The lattice parameter a of VB2 (P6/mmm) depends on the pressure. The setting at which it reaches 2.940 Å, within 0.002 Å, is located here by calculations with LDA in VASP. The available settings are restricted to 0, 5, 10 and 15 GPa, and no intermediate values can be computed.

The first run, at 0 GPa, gives 2.965 Å.
At this stage the result is too high. It is known that pressure usually shortens the lattice parameters, and the search therefore moves to 5 GPa, where the value is 2.951 Å.
Drawing a straight line through the two most recent results, one expects the target at roughly 8.9 GPa. At 10 GPa, the nearest setting to this, the value is 2.939 Å.
This value lies within the tolerance, so no further runs are needed.